# Tuning the volume per atom of Na2IrO3 (C2/m) through the biaxial strain in the (001) plane

The question was at which biaxial strain in the (001) plane the volume per atom of Na2IrO3 (C2/m) reached 11.593 Å³, within 0.030 Å³. We answered it with SevenNet-0 calculations in SevenNet. The available settings were -4.5, -3, -1.5 and 0 %. No others could be used.

The first run was at 0 %. It gave 11.793 Å³. So far the result was too high. It is known that stretching a crystal usually gives it more volume. That pointed to −1.5 % as the next setting. The run gave 11.596 Å³. This lay within the tolerance of the target, so we stopped.